**Tuning the strain normal to the plane of MnCo7 (P4/mmm) by biaxial strain in the (110) plane**

The aim is to find the biaxial strain in the (110) plane at which MnCo7 (P4/mmm) has a strain normal to the plane of -1.05 %, to within 0.10 %. Calculations were carried out with PBE in VASP. Results can be obtained at -2, -1, +1 and +2 %, but not at intermediate or further settings.

The first run, at +2 %, gives -1.38 %. So far the value is too low. It is known that a crystal that is stretched in a plane usually gets thinner across it. The search therefore continues with -1 %, and the result is 0.69 %. The results at -1 % and +2 % lie on either side of the target. A calculation at the intermediate setting +1 % yields -0.71 %. Between the adjacent settings +1 % and +2 %, the results bracket the target of -1.05 %, yet both lie outside the tolerance. The best available choice is therefore +2 %, which gives -1.38 %. By linear interpolation, the target corresponds to about +1.5 %.